Target: an effective electron mass of 0.429 mₑ for TaNbO5 (Pmn2_1), within 0.010 mₑ, reached by adjusting the biaxial strain in the (001) plane. Method: PBEsol, in SIESTA. Within this protocol, a run can be made at each of -3, -1.5, 0, +1.5 and +3 %, and at no setting outside this list.

A first calculation at 0 % returns 0.515 mₑ. The value is too high so far. To learn how it responds, the next run is at -3 %, giving 0.430 mₑ. The deviation from the target is now within the tolerance. The search therefore ends after two runs.